Finding a crystal with a given minimum direct gap among crystals that contain titanium

The aim was to find, among 12 crystals that contain titanium, a crystal with a minimum direct gap of 2.93 eV within 0.08 eV. Calculations used HSEsol in VASP, one candidate after another. Structural relaxation had been done with r2SCAN before these calculations.

Below, the candidates are listed with their known mean atomic mass.

| candidate | structure | mean atomic mass (u) |
|---|---|---|
| TiO2 | Fd-3m | 26.62 |
| TiO2 | I4_1/amd | 26.62 |
| K2TiCl6 | P2_1/c | 37.64 |
| TiSnPb2O6 | P4/mmm | 67.70 |
| ZrTiPb2O6 | Pmm2 | 64.95 |
| Ba2TiSnO6 | P4/mmm | 53.72 |
| Ti2SnPbO6 | P4mm | 51.76 |
| ZrHfTiO6 | P3m1 | 45.95 |
| Ba2TiPbO6 | Amm2 | 62.57 |
| TiSiO4 | Imm2 | 23.32 |
| HfTiPb2O6 | Fm-3m | 73.68 |
| TiGeO4 | P2_1/c | 30.75 |

We guided the choice by a trend seen in earlier results for crystals that contain titanium. Those with a higher mean atomic mass mostly show a smaller minimum direct gap. For K2TiCl6, the first candidate, the minimum direct gap is 3.50 eV. The result exceeds the target. Ti2SnPbO6, with its higher mean atomic mass of 51.76 u, gives 2.98 eV. This crystal meets the target of 2.93 eV, and the search ends.